At which strain along [100] under uniaxial stress does the density of MgPbS2 (Pmmn) reach 5.481 g/cm³, within 0.006 g/cm³? Calculations with MACE-MPA-0 in MACE are used to find out. Runs can be done only at -2, -1, 0, +1 and +2 %, and at no other settings.

The search opens with a run at 0 %. The result is 5.440 g/cm³. -1 % comes next, because the value is too low and stretching a crystal usually lowers its density. This run gives 5.466 g/cm³. Using a straight line through the two latest runs, the estimate is about -1.6 %. The nearest setting available is -2 %. Result: 5.494 g/cm³. No setting hits the target. -2 % and -1 % are neighbouring settings whose results bracket 5.481 g/cm³, but neither is within tolerance. The closer one is -2 %, at 5.494 g/cm³, and a straight line between the two results crosses 5.481 g/cm³ at about -1.5 %.